Band gap of MoS2 (P6_3/mmc) as a function of number of layers

For MoS2 (P6_3/mmc), the number of layers is sought that gives a band gap of 1.98 eV to within 0.01 eV. Each setting is evaluated with non-SCC DFTB+LJ in DFTB+ 25.1. The crystal structures were relaxed beforehand with PBE+D3(BJ). Runs can be carried out at 1, 2, 3 and 4 layers, and at no other settings.

Starting at 1 layer, the calculation returns 2.12 eV.
Because the opening run at the extreme end of the range already produced a value above the target, the search could move in one direction only. At 3 layers the result was 1.92 eV.
With the target enclosed by the values at 1 layer and 3 layers, a run at the intermediate setting 2 layers follows. The result is 1.98 eV.
This lies within the tolerance, and the search ends.